Biaxial strain in the (0001) plane needed for a target in-plane stress in ScInO3 (R3c)

Search over biaxial strain in the (0001) plane for ScInO3 (R3c). Goal: in-plane stress = -6.080 GPa within 0.900 GPa. Runs: PET-MAD-S 1.6, UPET 0.3.1. Runs are available only at -2.4, -1.2, +1.2 and +2.4 %.

Initial setting -2.4 %, result -8.515 GPa. Because more stretching needs more tensile stress, a value that is too low calls for a step toward +1.2 %. Run at +1.2 %: 4.074 GPa. A line through the last two results gives about -1.7 %. Nearest setting is -1.2 %, result -4.233 GPa. No setting meets the tolerance. -2.4 % and -1.2 % are neighbouring settings and the target of -6.080 GPa lies between their results, but neither is close enough. Closest: -1.2 %, at -4.233 GPa. Linear interpolation between the two reaches the target at about -1.7 %.